**Searching crystals that contain iron for a given density**

Let's find a crystal among 13 crystals that contain iron whose density is 4.497 g/cm³, within 0.200 g/cm³. We run SIESTA 5.4.2 with PBEsol on one candidate at a time.

We don't have to calculate the mean atomic mass. It is already known for all candidates:

| candidate | structure | mean atomic mass (u) |
|---|---|---|
| FeCo2Pd5 | Pm | 88 |
| FeCu5Sn6 | R-3 | 90 |
| MnFeCo3Ni3 | R-3m | 58 |
| MnFeNiPd | P4mm | 69 |
| Fe2Ni | antifluorite | 57 |
| TiFe2Sn | Heusler | 70 |
| TaFeSb | half-Heusler | 120 |
| BiFeO3 | R3c | 63 |
| FeNiF4 | Cmmm | 32 |
| LaFePS | P4/nmm | 64 |
| FeB | Pnma | 33 |
| MnFeNi2 | I-4m2 | 57 |
| FeNi2Pt | Pmmm | 92 |

We can use a trend from earlier results: among crystals that contain iron, the mean atomic mass and the density mostly rise together. So when the density should be higher, we pick a candidate whose mean atomic mass is higher.

The first candidate is TaFeSb, which gives 11.592 g/cm³. Too high. FeB, whose mean atomic mass is 33 u, is lower in mean atomic mass and gives 7.105 g/cm³. The result exceeds the target, so a lower mean atomic mass is needed. FeNiF4 has 32 u and gives 4.577 g/cm³. This result is close enough to 4.497 g/cm³, which makes it the crystal we were after.